The question is which biaxial strain in the (110) plane brings the density of Ba2PrSbO6 (Fm-3m) to 6.66 g/cm³, within 0.01 g/cm³. Each run uses PBEsol in VASP. Available settings for runs: 0, +0.8, +1.6 and +2.4 %, and none in between.

Starting at 0 % gives 6.73 g/cm³. Because stretching a crystal usually lowers its density, a value that is too high points to +0.8 %. That setting gives 6.67 g/cm³. The result lies within tolerance, and the search is complete after two runs.